Tuning the density of TaC (rock salt) by biaxial strain in the (111) plane

For TaC (rock salt), we seek the biaxial strain in the (111) plane at which the density equals 15.29 g/cm³ within 0.04 g/cm³, using rev-vdW-DF2 calculations in CP2K 2026.2. For reference, the available settings are -3.6, -2.4, -1.2 and 0 %, and no others.

A first run is made at -2.4 %. The result is 15.03 g/cm³. It is known that stretching a crystal usually lowers its density. With the current value too low, the next setting to try is -3.6 %, which yields 15.27 g/cm³. The result meets the target within the tolerance, which ends the search after two runs.